# Matching a wanted minimum direct gap within crystals that contain zinc

The task is to find a minimum direct gap of 1.20 eV, within 0.08 eV, among 14 crystals that contain zinc. Candidates are calculated one at a time using PBEsol in VASP 6.6.1. Earlier calculations already provide the mean nearest-neighbour distance for every candidate, listed here.

| candidate | structure | mean nearest-neighbour distance (Å) |
|---|---|---|
| Zn2SeS | Pmc2_1 | 2.3517 |
| Zn2AsI | R3m | 2.4678 |
| ZnGeSn2O6 | R3 | 2.0712 |
| Zn3BeO4 | I-42m | 1.7804 |
| ZnBeO2 | I-42d | 1.7383 |
| ZnHgS2 | P2 | 2.3783 |
| MgZn4O5 | C2/m | 2.1180 |
| MgZnCdO3 | P-3m1 | 2.1662 |
| Mg3Zn2Se5 | C2/m | 2.6618 |
| ZnBe2CdO4 | Pm | 1.7482 |
| ZnSiSbAs | I2_12_12_1 | 2.4629 |
| MgZn2Te3 | I-4m2 | 2.6620 |
| ZnIn2O4 | Pnma | 2.0022 |
| Ca2Zn3O5 | R3m | 2.0092 |

Earlier results for crystals that contain zinc show that those with a larger mean nearest-neighbour distance mostly have a smaller minimum direct gap. This guides the choice of candidates.

Starting with Zn2AsI, we obtain 0.28 eV. The result falls short of the target. We move to a smaller mean nearest-neighbour distance and take Ca2Zn3O5 (2.0092 Å), which yields 1.25 eV. With this, the crystal that was looked for is found.